The question addressed here is what biaxial strain in the (110) plane gives MnPt (P4/mmm) a density of 14.480 g/cm³, within 0.010 g/cm³. It is answered by a sequence of PBEsol calculations in SIESTA. Calculations are available only at the following settings: -1, -0.5, 0, +0.5 and +1 %.

At 0 %, the initial calculation yields 14.329 g/cm³. So far the result is too low. It is known that stretching a crystal usually lowers its density. The search therefore moves to -0.5 %, which yields 14.407 g/cm³. A linear estimate based on the last two results places the target near -0.97 %. The closest setting that can be used is -1 %, and it yields 14.485 g/cm³. This lies within the tolerance around the target of 14.480 g/cm³, and the search ends after three runs.